For In2S3 (R-3m), I searched for the strain along [1-100] under uniaxial stress that gives a volume per atom of 22.067 Å³ within 0.010 Å³, using calculations with PET-OMat-S+D3(BJ) in UPET 0.3.1. Only -1, 0, +1 and +2 % could be used as settings in my runs.

At 0 %, where I began, the value came out as 22.147 Å³. Because stretching a crystal usually gives it more volume, and my value was too high, I tried -1 % next and obtained 22.070 Å³. The result is within the tolerance, which ended the search after two runs.